Screening crystals of space group C2/c for a chosen volume per atom

Task: among 8 crystals of space group C2/c, find one whose volume per atom is 12.413 Å³, within 0.400 Å³. Candidates are computed one after another. We use WC in SIESTA. The mean atomic mass is known for all candidates. The table gives it.

| candidate | mean atomic mass (u) |
|---|---|
| BaC2 | 53.78 |
| VPO5 | 23.13 |
| CaO2 | 24.03 |
| MgZn2 | 51.69 |
| BaSe2 | 98.42 |
| HfSiGe | 93.07 |
| ZrSiGe | 63.98 |
| TiSiGe | 49.53 |

Earlier results for crystals of space group C2/c show a pattern. Those with a higher mean atomic mass mostly have a larger volume per atom. This guides the choice.

1. We start with BaSe2. The result is 32.230 Å³.
2. The value is too high. We choose VPO5, whose mean atomic mass is lower, at 23.13 u. It returns 11.268 Å³.
3. A linear estimate asks for a mean atomic mass of about 27.24 u. Of the remaining crystals, CaO2 is nearest, with 24.03 u. This gives 12.198 Å³.

The result meets 12.413 Å³. So this crystal is the answer.